**A chosen density of states at the Fermi level sought among crystals that contain cobalt**

For 8 crystals that contain cobalt, the aim was to find one with a density of states at the Fermi level of 0.624 states/eV per atom, within 0.030 states/eV per atom. The density of states at the Fermi level was obtained one candidate at a time, with LDA in the unnamed plane-wave code.

Below, each candidate is given with its mean atomic mass, which was known in advance.

\begin{tabular}{lrr}
\hline
candidate & structure & mean atomic mass (u) \\
\hline
MnCoNiPt & Pmmm & 91.91 \\
CoSb6Te2 & P-62m & 116.08 \\
FeCoNiPt & Pmmm & 92.14 \\
MnCoNiW & Fmmm & 89.10 \\
CoNiCuPt & Pmmm & 94.06 \\
CoSb6Se2 & P-62m & 105.27 \\
CoSb6S2 & P-62m & 94.85 \\
CoNiSi & half-Heusler & 48.57 \\
\hline
\end{tabular}

Among crystals that contain cobalt, earlier results indicate that the density of states at the Fermi level is mostly lower where the mean atomic mass is higher. This served as a guide in the search.

The search was started with CoSb6S2, which gave 0.744 states/eV per atom.

The result exceeded the target, and CoSb6Se2, whose mean atomic mass was 105.27 u, was chosen for its higher mean atomic mass. It gave 0.682 states/eV per atom.

The last two results, joined by a straight line, reach the target at a mean atomic mass of about 115.02 u. The candidate nearest to this, CoSb6Te2 (116.08 u), gave 0.627 states/eV per atom.

This agrees with the target of 0.624 states/eV per atom within the tolerance, and the search was concluded with this crystal. In total, three runs were made.